Searching crystals of space group I-4m2 for a target volume per atom

We search 10 crystals of space group I-4m2 for a volume per atom of 9.6 Å³, with a tolerance of 0.1 Å³. Candidates are calculated one by one using rigid-ion Morse in LAMMPS.

Each candidate's mean atomic mass is already available. The table lists it.

```
candidate   mean atomic mass (u)
Zr2TiSiO8                  32.20
ZrSiGeSnO8                 36.55
SiGeO4                     27.45
TiSiO4                     23.32
ZrTiSiSnO8                 34.49
ZrSi2SnO8                  32.84
TiGeO4                     30.75
TiSnO4                     38.43
CaZn2O3                    36.47
GeSnO4                     42.56
```

Among crystals of space group I-4m2, a higher mean atomic mass has mostly gone with a larger volume per atom in earlier results. The search uses this to choose candidates.

We start with ZrSiGeSnO8 and obtain a volume per atom of 11.4 Å³. We need a lower value and therefore a lower mean atomic mass. The next candidate, SiGeO4 (27.45 u), yields 9.6 Å³. With this result the target of 9.6 Å³ is met, and the search among the crystals is complete.